Goal: a strain normal to the plane of -1.0 % for SnPbO2 (P4/nmm), within 0.2 %, by varying the biaxial strain in the (001) plane. All runs use PBE+D3(BJ) in VASP. Only the settings -1.6, -0.8, +0.8 and +1.6 % are available for runs.

The first run, at +1.6 %, gives -1.8 %. The current value is too low. Since a crystal that is stretched in a plane usually gets thinner across it, the next run uses -0.8 %, which gives 0.9 %. The last two runs give a linear estimate of about +0.89 %, so the next run is at +0.8 %, the nearest available setting. It gives -0.9 %. This is within the tolerance, so the search ends.

All runs from the steps above are collected here in the order of execution.

```
strain (%),normal strain (%)
1.6,-1.8
-0.8,0.9
0.8,-0.9
```